### Matching a target formation energy among crystals that contain bismuth

The formation energy of 12 crystals that contain bismuth is not yet known. One with -2.54 eV/atom, within 0.10 eV/atom, is wanted. They are calculated one at a time with MACE-MPA-0+D3(BJ) in MACE 0.3.16. The candidates and their volumes per atom from earlier calculations are listed in the table.

| candidate | structure | volume per atom (Å³) |
|---|---|---|
| Ba2TaBiO6 | P2_1/c | 15.896 |
| Bi4S3O3 | C2 | 20.059 |
| GeBiTe3 | R-3 | 32.179 |
| YNiBi | half-Heusler | 22.170 |
| Bi2S2ICl | Pmn2_1 | 28.508 |
| Ba2YBiO6 | P4/mmm | 16.234 |
| KBiS2 | Imma | 25.547 |
| NaHf2BiO6 | I-42m | 13.220 |
| Bi2IBrO2 | P4mm | 22.005 |
| BiBr | C2/m | 35.566 |
| Bi2O3 | Fd-3m | 17.702 |
| Bi3SbTe4Se2 | Pm | 31.604 |

For crystals that contain bismuth, earlier results link volume per atom and formation energy. A larger volume per atom usually comes with a higher formation energy. The next candidate is chosen on this basis.

The search starts with GeBiTe3. The result is -0.16 eV/atom. The result lies above the target. Next is NaHf2BiO6, with a smaller volume per atom of 13.220 Å³. It gives -2.87 eV/atom. A linear estimate from the last two results gives a volume per atom of about 15.529 Å³. The nearest remaining candidate is Ba2TaBiO6, with 15.896 Å³. Its result is -2.67 eV/atom. The linear estimate from the last two results is a volume per atom of about 17.635 Å³. Among the remaining candidates, Bi2O3 is nearest, with 17.702 Å³. The result is -1.38 eV/atom. A straight line through the last two results reaches the target at a volume per atom near 16.078 Å³. The closest candidate still left is Ba2YBiO6 (16.234 Å³), which gives -2.61 eV/atom. This crystal meets the target of -2.54 eV/atom. The search stops here.